## Finding the biaxial strain in its plane that gives SiGeSn2Se8 (single layer) the wanted electron affinity

I want to know at which biaxial strain in its plane the electron affinity of SiGeSn2Se8 (single layer) comes to 5.746 eV, within 0.020 eV. To find out, I run LDA calculations in CP2K 2026.2. The settings at which I am able to carry out runs are 0, +1.2, +2.4 and +4.8 %.

I start with a run at 0 % and obtain 5.657 eV. Since I began at an extreme setting and the value was too low, every remaining candidate lies on one side of it. I therefore move to +1.2 % and obtain 5.753 eV. That is close enough to the target of 5.746 eV, and I stop after two runs. To hit 5.746 eV exactly, interpolation between the runs points to about +1.11 %.